**Searching crystals of space group C2/c for a crystal with a target band gap**

Among 11 crystals of space group C2/c, I searched for one whose band gap is 3.80 eV to within 0.20 eV. Each candidate was calculated separately with GLLB-SC in GPAW. All structures used here had first been relaxed with PBEsol.

Known mean atomic mass of the candidates:

```
candidate  mean atomic mass (u)
Cd2P3I                    74.11
TaAlO4                    45.32
In2O3                     55.53
SrTe2C2N2                 56.41
InCuW2O8                  56.17
Al2O3                     20.39
YNbO4                     40.97
Cd2HgF6                   59.93
NaSi                      25.54
Ga2O3                     37.49
CaC2                      21.37
```

Among crystals of space group C2/c, earlier results indicate that a higher mean atomic mass usually comes with a smaller band gap. This tells me which candidate to try.

1. Starting candidate: NaSi, result 2.40 eV.
2. The result is below the target. Next came Al2O3, with a lower mean atomic mass of 20.39 u, which gave 8.37 eV.
3. The two latest results, joined by a straight line, point to a mean atomic mass of roughly 24.33 u. I chose CaC2, whose mean atomic mass of 21.37 u is closest, and got 3.87 eV.

This crystal is the one I was looking for.